A crystal with a transverse speed of sound of 2.067 km/s, within 0.100 km/s, is sought among 10 crystals that contain magnesium. One candidate at a time is calculated with r2SCAN in the unnamed plane-wave code. The volume per atom of each candidate is known from earlier calculations. The values are listed below.

```
candidate            volume per atom (Å³)
MgIn4CdO8 (F-43m)                   13.37
Mg7ZnSe8 (Cmmm)                     20.29
Mg2TaO3 (P-3m1)                      9.71
MgAg2 (cubic Laves)                 19.28
Mg2VO3 (C2/m)                        9.48
Mg2SiGeO6 (R3)                       9.22
Mg2TeSe (R3m)                       29.89
Mg4ZnCdO6 (Pm)                      10.04
Ca3MgO4 (P4/mmm)                    12.83
Mg4HfSiO8 (F-43m)                   10.47
```

We rely on a trend found in earlier results for crystals that contain magnesium. A larger volume per atom there mostly comes with a lower transverse speed of sound. This trend informs which candidate to try.

Starting with Mg2TaO3, the result is 3.958 km/s.

The value lies above the target. The next choice is Mg7ZnSe8, with a larger volume per atom of 20.29 Å³. It gives 3.172 km/s.

Since the value is too high, Mg2TeSe is taken next for its larger volume per atom of 29.89 Å³. The result is 2.091 km/s.

The result agrees with the target of 2.067 km/s within the tolerance. This crystal is the one looked for.